The question: at which biaxial strain in the (111) plane does the in-plane stress of InPt3 (Cu3Au type) reach −6.9 GPa, within 0.6 GPa? We answer it with LDA calculations in VASP 6.6.1. Only -1.6, -0.8, +0.8 and +1.6 % can be used as settings.

We start at +1.6 %. The result is 5.4 GPa. The value so far is too high. Since more stretching needs more tensile stress, the next setting is +0.8 %. It gives 2.9 GPa.

From the last two runs, a linear estimate gives about −2.34 %. The closest setting we can use is −1.6 %. This gives −7.1 GPa. This meets the target of −6.9 GPa. The search took three runs.